Biaxial strain in the (11-20) plane as a control of the density in CuScO2 (R-3m)

Using PBEsol in GPAW, we search for the biaxial strain in the (11-20) plane at which CuScO2 (R-3m) has a density of 4.47 g/cm³, to within 0.01 g/cm³. Calculations are available only at 0, +1.5, +3 and +4.5 %.

A first run at 0 % returns 4.64 g/cm³.

The value so far is too high. Since stretching a crystal usually lowers its density, the next run used +3 %, which gave 4.47 g/cm³. The result meets the target of 4.47 g/cm³ within the tolerance, ending the search after two runs.